At which strain along [001] under uniaxial stress does the mean nearest-neighbour distance of Ga4B3P7 (Cm) come to 2.1098 Å, within 0.0010 Å? Calculations with PET-OMAD-S in UPET answer this. Runs can only be set up at the following settings: -1.5, 0, +1.5 and +3 %.

The first run, at 0 %, gives 2.0946 Å.
So far the result is too low, and it is known that stretching a crystal usually moves its atoms apart. The search therefore continues with +3 % and obtains 2.1092 Å.
Since this is within the tolerance, no further runs are needed. In total the search took two runs.